Target: bulk modulus of 118 GPa, tolerance 3 GPa, among 8 crystals of space group R3m. Bulk modulus is computed per candidate, using PET-OMAD-S in UPET.

Earlier calculations supply volume per atom for all candidates, listed below.

| candidate | volume per atom (Å³) |
|---|---|
| Mg4SnTe4Se | 25.77 |
| MgSiGe | 19.62 |
| Sn2Pb5Se2S5 | 25.89 |
| Al2NiCu | 13.03 |
| Al2SbP | 24.47 |
| Sc2Al2GaN5 | 12.13 |
| Cd2Hg2Te3Se | 32.95 |
| ScGaAsP | 24.10 |

For crystals of space group R3m, a larger volume per atom has mostly gone with a lower bulk modulus in earlier results. That trend steers the selection.

Run 1, ScGaAsP: 64 GPa.

The result is below target, so Sc2Al2GaN5, with a smaller volume per atom of 12.13 Å³, is next. It gives 166 GPa.

Linear estimate: volume per atom near 17.76 Å³. MgSiGe, at 19.62 Å³, is nearest among those left and gives 60 GPa.

Line through the last two results: volume per atom ≈ 15.52 Å³. Nearest candidate left is Al2NiCu at 13.03 Å³. It gives 119 GPa.

The result is close enough to 118 GPa, so this crystal is the one. Search finished.